Setting the mean nearest-neighbour distance of ZnTe (zinc blende) by varying the pressure

In this section I look for the pressure that brings the mean nearest-neighbour distance of ZnTe (zinc blende) to 2.6106 Å, within 0.0030 Å, with calculations done in VASP at the PBEsol level. Only the settings 0, 1, 2, 3 and 4 GPa were available for the runs.

At 0 GPa, the first calculation gives 2.6278 Å. Physics gives a clear hint here: pressure usually brings the atoms closer together. With the value too high, the next setting to try was 2 GPa, and it produced 2.5964 Å.

According to a straight line through the last two points, the target lies at about 1.1 GPa. The nearest setting that can be used is 1 GPa, which gives 2.6113 Å. This is close enough to the target of 2.6106 Å, so the search ended after three runs.

The table below lists all of the runs described above, in the order in which they were carried out.

| pressure (GPa) | mean nearest-neighbour distance (Å) |
|---|---|
| 0 | 2.6278 |
| 2 | 2.5964 |
| 1 | 2.6113 |